Calculations with PBE in Quantum ESPRESSO were used to find at which biaxial strain in the (001) plane the strain normal to the plane of AlAs (zinc blende) came to −1.4 %, within 0.1 %. Calculations could be carried out only at -1.5, -0.75, +0.75 and +1.5 %.

A first calculation at −1.5 % yielded 1.4 %. It was known that a crystal that is stretched in a plane usually gets thinner across it. As the value was too high, +0.75 % was chosen next, and it gave −0.7 %.

From the last two runs, a linear estimate placed the target at roughly +1.50 %. The nearest setting available was +1.5 %, which gave −1.4 %. The target of −1.4 % was thereby met within the tolerance, and the search ended after three runs.

The runs described above are listed below in the order in which they were made.

```
strain (%)  normal strain (%)
−1.5                      1.4
0.75                     −0.7
1.5                      −1.4
```